### Finding the biaxial strain in the (001) plane that gives ZrCo2Si2 (I4/mmm) a set density of states near the Fermi level

The biaxial strain in the (001) plane is sought at which the density of states near the Fermi level of ZrCo2Si2 (I4/mmm) comes to 0.468 states/eV per atom (tolerance 0.006 states/eV per atom). Method: PBEsol in FLEUR MaX-R8.1. The available settings are -2, -1, 0, +1 and +2 %, and no others.

At +2 %: 0.607 states/eV per atom. Since the first run, at an end setting, already gave a value that is too high, only one side is left. Next: +1 %, giving 0.554 states/eV per atom. A linear estimate puts the target at about -0.6 %, so -1 % is next and gives 0.468 states/eV per atom. This matches 0.468 states/eV per atom within the tolerance. The search ends after three runs.